**A search over crystals that contain cadmium for a set formation energy**

The task is to find, among 11 crystals that contain cadmium, a crystal whose formation energy is −0.53 eV/atom. A deviation of 0.05 eV/atom is allowed. The calculations use SevenNet-l3i5 in SevenNet, one crystal after another. The table lists the known mean atomic mass of each candidate.

| candidate | structure | mean atomic mass (u) |
|---|---|---|
| ZnCd2CuO4 | P3m1 | 52.2 |
| CdPbSeS | I-4m2 | 107.7 |
| ZnCdTe2 | P3m1 | 108.2 |
| ZnCd5Se3S3 | P3m1 | 80.0 |
| Cd2Hg3Te3Se2 | Cm | 136.7 |
| Zn2CdHg3Se6 | P3m1 | 109.9 |
| MgZnCd4O6 | Cm | 52.9 |
| ZnAl4CdO8 | F-43m | 29.6 |
| MgCd3Se2S2 | R3m | 72.9 |
| ZnCdNiSn | P3m1 | 88.8 |
| Cd2CuAuPb2 | F222 | 150.0 |

For crystals that contain cadmium, earlier results link the two properties: a higher mean atomic mass mostly comes with a higher formation energy. This tells us which candidate to try.

1. First we calculate ZnCdTe2. This gives −0.45 eV/atom.
2. The result lies above the target. So we turn to CdPbSeS, which has a lower mean atomic mass of 107.7 u. Its value is −0.51 eV/atom.

This is the crystal sought. We found it after two runs.